The task in this entry is to find, among 13 crystals that contain molybdenum, one whose volume per atom is 13.9 Å³ within 0.2 Å³. Each candidate is calculated separately with r2SCAN in the unnamed plane-wave code.

Each candidate's mean atomic mass is given below. These values are known before the search starts.

| candidate | mean atomic mass (u) |
|---|---|
| CaMoO4 (I4_1/a) | 33.34 |
| CuAg2Mo2 (I4mm) | 94.24 |
| WMo (C2/m) | 139.90 |
| TiPtMo2 (P4_2/mmc) | 108.71 |
| TaWMo2 (P2/m) | 139.17 |
| MoP (NiAs type) | 63.46 |
| Pt2WMo (Pmm2) | 167.49 |
| TaWMoC3 (P3m1) | 82.80 |
| MoSiC2 (P3m1) | 37.01 |
| CuMo3 (Cu3Au type) | 87.85 |
| Ru3Mo (P6_3/mmc) | 99.79 |
| WMo2N3 (Cmc2_1) | 69.63 |
| Ta2WMoN4 (Amm2) | 87.21 |

I choose candidates with the help of earlier results for crystals that contain molybdenum: in these, the mean atomic mass and the volume per atom mostly rise together, so a higher mean atomic mass points to a larger volume per atom. For TiPtMo2, the first candidate, the result is 15.6 Å³. That is too high, so I turn to a crystal with a lower mean atomic mass: TaWMoC3, whose mean atomic mass is 82.80 u. It gives 10.6 Å³. From the last two results, a straight line points to a mean atomic mass of about 99.90 u. I take Ru3Mo, whose mean atomic mass of 99.79 u is the closest remaining, and get 14.0 Å³. With this result the crystal matches the target, and I stop.